## A target lattice thermal conductivity at 300 K among crystals that contain tin

The workflow calculates the lattice thermal conductivity at 300 K of 16 crystals that contain tin, one at a time. It stops when a result lies within 1.00 W/(m K) of 18.87 W/(m K). The calculations use r2SCAN in the unnamed plane-wave code.

Each candidate's mean atomic mass is available before the search starts. The values are as follows.

```
candidate	mean atomic mass (u)
CdSnAsP (I2_12_12_1)	84.3
SnPb6Te7 (R-3m)	161.1
Cu2HgSnS4 (I-42m)	71.8
Si3SnO8 (C2/m)	27.6
Si5Sn2Pb (Cmm2)	73.1
Ag2SnTe3 (Cmc2_1)	119.5
Ge5Sn (Imm2)	80.3
Ge5Sn3 (R3m)	89.9
Ge3SnO8 (Pmmm)	38.7
SnO2 (Pbcn)	50.2
Cu2ZnSnSe4 (I-4)	78.4
MgSnAsP (I2_12_12_1)	62.2
Ge3SnO8 (Immm)	38.7
Cd2SnO4 (Pbam)	58.2
HfSn3O8 (C222)	55.2
Cu2ZnSnS4 (P-42c)	54.9
```

Among crystals that contain tin, a higher mean atomic mass mostly goes with a lower lattice thermal conductivity at 300 K. The search uses this to choose the next candidate.

The first candidate is SnPb6Te7. Its lattice thermal conductivity at 300 K comes out as 0.81 W/(m K). The value is too low. CdSnAsP is calculated next, because its mean atomic mass of 84.3 u is lower. The result is 11.97 W/(m K). Since the value is too low, the next crystal needs a lower mean atomic mass. Cd2SnO4 has a mean atomic mass of 58.2 u. Its calculated value is 6.99 W/(m K). Cd2SnO4 breaks the expected tendency. Its result is further from the target than before. The mean atomic mass is therefore not the only factor. Since the value is too low, the next crystal needs a lower mean atomic mass. Si3SnO8 has a mean atomic mass of 27.6 u. Its calculated value is 18.43 W/(m K). This crystal is the one that was looked for. The search ends here.